# Selecting among crystals that contain magnesium by band gap

Target: a band gap of 3.16 eV, within 0.20 eV. Candidates: 11 crystals that contain magnesium. Method: r2SCAN+D4 in VASP 6.6.1, one crystal per run. Structural relaxation was done separately, with PBE, ahead of the calculations reported here. We already have the mean atomic mass for all candidates, as listed here.

| candidate | structure | mean atomic mass (u) |
|---|---|---|
| CaMgO2 | Fd-3m | 24.1 |
| MgCd2Te3 | P3m1 | 105.3 |
| CaMgO2 | P4/mmm | 24.1 |
| MgO | P4_2/mnm | 20.2 |
| MgTe | wurtzite | 76.0 |
| MgZnO2 | R-3m | 30.4 |
| Mg14InSb | P-6m2 | 36.1 |
| Mg5Te2SeS2 | I-4m2 | 52.0 |
| MgO | zinc blende | 20.2 |
| MgZn3Cd2O6 | C2 | 45.1 |
| BaMg2N2 | P2/m | 42.8 |

We rely on a trend seen earlier for crystals that contain magnesium: where the mean atomic mass is higher, the band gap is mostly smaller. This helps decide which candidate comes next.

We start with BaMg2N2. It gives 0.00 eV. Too low. We move to a crystal with a lower mean atomic mass, namely MgO (P4_2/mnm) (20.2 u), which gives 3.98 eV. Too high. We move to a crystal with a higher mean atomic mass, namely Mg14InSb (36.1 u), which gives 0.00 eV. The result falls short, so we pick CaMgO2 (P4/mmm), with a lower mean atomic mass of 24.1 u. Its result is 3.86 eV. That is above the target, so the next candidate should have a higher mean atomic mass: MgZnO2, whose mean atomic mass is 30.4 u. It gives 3.09 eV. That result is within the tolerance, so this crystal is the one sought.